We want to find, among 14 crystals of space group R3m, one with a formation energy of −1.1049 eV/atom give or take 0.0500 eV/atom. Each candidate is calculated in turn using Quantum ESPRESSO with PBEsol.

From earlier calculations, the volume per atom of every candidate is already known:

<table>
<tr><th>candidate</th><th>volume per atom (Å³)</th></tr>
<tr><td>AuSbTeSe</td><td>24.31</td></tr>
<tr><td>In2AsN</td><td>21.20</td></tr>
<tr><td>ZrC</td><td>15.96</td></tr>
<tr><td>Si9Ge</td><td>20.26</td></tr>
<tr><td>Zr2Hf3C4N</td><td>12.28</td></tr>
<tr><td>TiCrSiC</td><td>11.58</td></tr>
<tr><td>ZrHfSn2O6</td><td>14.24</td></tr>
<tr><td>ScGaN2</td><td>12.80</td></tr>
<tr><td>ZrHfRu2Sb2</td><td>20.44</td></tr>
<tr><td>HfTiNb2C4</td><td>11.04</td></tr>
<tr><td>Ti2CoRuSb2</td><td>17.63</td></tr>
<tr><td>Ag3Au3Sn2</td><td>18.42</td></tr>
<tr><td>Al3In2Sb2As3</td><td>27.34</td></tr>
<tr><td>In5B2N7</td><td>12.68</td></tr>
</table>

For crystals of space group R3m, earlier calculations suggest that volume per atom and formation energy tend to rise together. The choice of the next candidate follows this trend.

1. We start with Si9Ge, which gives 0.0068 eV/atom.
2. The result is above the target. Next is Zr2Hf3C4N, whose volume per atom is smaller at 12.28 Å³, and it comes out at −1.2119 eV/atom.
3. Drawing a straight line through the two latest results, we expect the target near a volume per atom of 12.98 Å³. The closest remaining candidate is ScGaN2 (12.80 Å³), which gives −1.0923 eV/atom.

The result lies within the tolerance, which makes this crystal the answer.